Search among crystals that contain tin for a set density

The search covers 13 crystals that contain tin, and ends when a candidate with a density of 3.50 g/cm³, within 0.09 g/cm³, is found. Each GFN1-xTB calculation is done in tblite 0.8.0. For each candidate, the mean atomic mass is known in advance:

```
candidate	structure	mean atomic mass (u)
Ge3Sn	P3m1	84
Ge8Sn3C	Pm	79
Ge4Sn	Imm2	82
Ge3Sn	Cc	84
Si9Sn7	R3m	68
Si5GeSn2	Amm2	56
Si3Ge9Sn4	P3m1	76
Si3Sn	R3	51
Si4Ge5Sn	Imm2	59
Si9Sn5	Imm2	60
Si4SnC3	Cm	33
Si3Ge10Sn3	Imm2	73
Si12Sn3C	I-4m2	44
```

Earlier results for crystals that contain tin show that those with a higher mean atomic mass mostly have a higher density, which guides the choice of candidate.

Si5GeSn2 is tried first and gives 3.82 g/cm³.

The result exceeds the target, so a crystal with a lower mean atomic mass is needed. Si3Sn, with 51 u, gives 3.52 g/cm³.

This crystal is therefore the one that was looked for, and no further candidates need checking.